Goal: the share of Pd replaced by Pt at which CoPdO2 (R-3m) has a density of 10.43 g/cm³, within 0.20 g/cm³. Calculations with PBEsol in VASP 6.6.1. Choice of setting is restricted to 0, 33.3, 66.7 and 100 %.

Run 1, at 100 %, gives 11.77 g/cm³. Value too high at the extreme setting of the first run. That leaves settings on one side only. Next: 33.3 %, giving 9.35 g/cm³. By a linear estimate the target lies at about 63 %. Next run at 66.7 %, the nearest setting: 10.56 g/cm³. This is within tolerance, and the search ends after three runs.